The question is which of 15 crystals of three elements has a density of 5.35 g/cm³, within 0.40 g/cm³. Candidates were calculated one after another with PBE using VASP 6.6.1.

The mean atomic mass of each candidate is already known and is listed below.

```
candidate  structure  mean atomic mass (u)
CoNiRu2        P-6m2                  79.9
LiCrO2          C2/m                  22.7
CaMn2Sb2       P-3m1                  78.7
CoCu5Sn6         R-3                  90.7
Al4SbAs3        Pmm2                  56.8
Co2RhW        P4/mmm                 101.2
Au2PdPt         P2/m                 173.9
Ti6BiSb        P-6m2                  77.2
MgZn3S4        P-43m                  43.6
ZrSiO4        C222_1                  30.6
InBN2          P-6m2                  38.4
CdCoO2           R3m                  50.8
CrW3O12          R-3                  49.7
LiNiH2        P4/mmm                  16.9
LiAl2Pd      Heusler                  41.8
```

Among crystals of three elements, a higher mean atomic mass has been found in earlier results to go mostly with a higher density, and the choice of candidates was guided accordingly.

A value of 6.39 g/cm³ was obtained for the first candidate, CrW3O12. As the value exceeded the target, InBN2, whose mean atomic mass is lower at 38.4 u, was calculated next and gave 5.35 g/cm³. This crystal was therefore identified as the one sought, after two runs.